The strain along [010] under uniaxial stress is sought at which Ni2Pt2Si3Ge (Pm) has a volume per atom of 14.521 Å³, within 0.006 Å³, using calculations with RPBE in the unnamed plane-wave code. Calculations are available only at -1.6, -0.8, 0, +0.8 and +1.6 %.

A first calculation at 0 % gives 14.551 Å³. The result is too high, and because stretching a crystal usually gives it more volume, the search moves to -1.6 %, where the value is 14.488 Å³. By a linear estimate from the last two runs, the target lies at about -0.76 %. The nearest setting, -0.8 %, yields 14.521 Å³. This falls within the tolerance, which concludes the search.